## The mean nearest-neighbour distance of LiAg7 (Fm-3m) as a function of shear strain between [001] and [110]

We ask at which shear strain between [001] and [110] the mean nearest-neighbour distance of LiAg7 (Fm-3m) reaches 2.839 Å, within 0.002 Å, and answer with PBEsol calculations in SIESTA 5.4.2. Runs are available at 0, +1.5, +3 and +4.5 % and at no other setting.

A first calculation at 0 % gives 2.854 Å. The opening run at the edge of the range returns a value above the target. That leaves settings on one side only, and +1.5 % comes next, with a result of 2.839 Å. This falls inside the tolerance, and no further run is needed.